**On the share of Se replaced by S required for a prescribed formation energy of GeSe (Pnma)**

The aim is to identify the share of Se replaced by S for which GeSe (Pnma) exhibits a formation energy of -0.336 eV/atom within 0.006 eV/atom. The calculations employ r2SCAN+rVV10 as implemented in the unnamed plane-wave code. In the present work, only the settings 0, 25, 50, 75 and 100 % were accessible to calculation.

At 25 %, the first result is -0.240 eV/atom.

The first value is above the target, and a single point cannot show the trend. A run at 75 % therefore follows, giving -0.301 eV/atom.

The result approached the target without attaining it, and the next setting, 100 %, lies further on. It returns -0.337 eV/atom.

The result agrees with the target of -0.336 eV/atom within the tolerance, which concludes the search.